### Searching over the strain along [11-20] under uniaxial stress for a chosen volume per atom of TaNb4N5 (P-6m2)

Using PBEsol in VASP, I searched for the strain along [11-20] under uniaxial stress at which TaNb4N5 (P-6m2) has a volume per atom of 10.650 Å³, within 0.009 Å³. Keep in mind that calculations could only be done for -1, 0, +1 and +2 %.

At -1 %, the first calculation comes out at 10.587 Å³.

So far the result is too low, and stretching a crystal usually gives it more volume. That points to 0 %, and running it gave 10.646 Å³.

With that, the target is met within tolerance and no further runs are needed.